We want to find the thickness of a film with (11-20) faces at which Li4CdP2 (R-3m) has an ionisation energy of 3.786 eV, give or take 0.020 eV. The runs use PBE in the unnamed plane-wave code. The settings available for a run are 4.4, 6.6, 8.7 and 10.9 Å, and nothing in between.

We start at 8.7 Å and get 4.234 eV.
That is too high, and one run does not tell us which way to go, so we try 4.4 Å next. It gives 3.798 eV.
This is within the tolerance of the target, so the search stops here.